This search covers 13 films with (010) faces that contain oxygen. The target band gap is 1.76 eV, within 0.10 eV. Candidates are calculated one after the other with LDA in CP2K. Earlier calculations give the mean nearest-neighbour distance of each candidate. The table lists them.

\begin{tabular}{lrrr}
\hline
candidate & crystal structure & film & mean nearest-neighbour distance (Å) \\
\hline
KClO3(010) & – & 8 Å, O at the surface & 1.73 \\
SnSiO4(010) & Cmmm & 16.1 Å & 1.83 \\
MgZn2CdO4(010) & Amm2 & 11.8 Å & 1.93 \\
K3Se2Cl3O7(010) & – & 8 Å, Se at the surface & 1.82 \\
Ag3NO3(010) & – & 9 Å, N at the surface & 2.00 \\
Ag3SO3(010) & – & 9 Å, S at the surface & 2.07 \\
TiO2(010) & Pbca & 13.9 Å & 1.85 \\
NaNO2(010) & Imm2 & 5.4 Å & 1.51 \\
K3S2Cl3O7(010) & – & 8 Å, S at the surface & 1.79 \\
Ag3CO3(010) & – & 9 Å, C at the surface & 1.78 \\
Ag3O4(010) & – & 9 Å, O at the surface & 2.00 \\
TiSnO4(010) & Cmmm & 13.3 Å & 1.94 \\
Mg3Zn2O5(010) & Immm & 6.4 Å & 2.09 \\
\hline
\end{tabular}

Among films with (010) faces that contain oxygen, a larger mean nearest-neighbour distance mostly goes with a smaller band gap, according to earlier results. We use this to choose the next candidate.

1. K3S2Cl3O7(010) is calculated first. The band gap is 3.34 eV.
2. The last result is too high, so the search moves to a larger mean nearest-neighbour distance. TiSnO4(010) (1.94 Å) gives 1.85 eV.

This is the crystal we were looking for. No further candidate is needed.